# Search among crystals that contain tellurium for a crystal with a specified band gap

From 14 crystals that contain tellurium, a crystal with a band gap of 0.96 eV, within 0.20 eV, was sought. Each candidate was calculated individually with HSE06 in VASP. These calculations were performed on structures previously relaxed with PBEsol. Known values of the mean atomic mass for all candidates were as follows.

```
candidate           mean atomic mass (u)
Mg2TeS (P-4m2)                      52.1
Mg2Cd3TeS4 (I-4m2)                  64.2
Zn6Te5Se (P-3m1)                    92.4
NaAgTe (P4/nmm)                     86.2
GeSn3Te4 (R3m)                     117.4
TaBiTe4 (Pmn2_1)                   150.1
Cr3TlTe3 (P6_3/m)                  106.2
Cd3TeSe2 (P-3m1)                   103.8
K3NaTe2O6 (P-3)                     41.0
Hg4TeSe2S (P3m1)                   140.0
ZnCuTe2 (P4/mmm)                    96.0
TeO2 (P4_12_12)                     53.2
CsRbTeI6 (F-43m)                   123.0
NbTe (NiAs type)                   110.3
```

Among crystals that contain tellurium, earlier results showed that the band gap was mostly smaller where the mean atomic mass was higher, and candidates were chosen accordingly.

The first candidate was Cd3TeSe2, for which the band gap came out as 0.00 eV. The result was too low, so a crystal with a lower mean atomic mass was chosen next: NaAgTe, with a mean atomic mass of 86.2 u. It gave 1.26 eV. According to a linear estimate, the target corresponded to a mean atomic mass of about 90.4 u. The next candidate was Zn6Te5Se (92.4 u), which gave 0.00 eV. No further candidate was calculated. Taken together, the results and the search rule indicated mean atomic mass between 86.2 u and 92.4 u for the wanted crystal, yet no untried candidate had a value there. Of all the results, that of NaAgTe came closest, with 1.26 eV.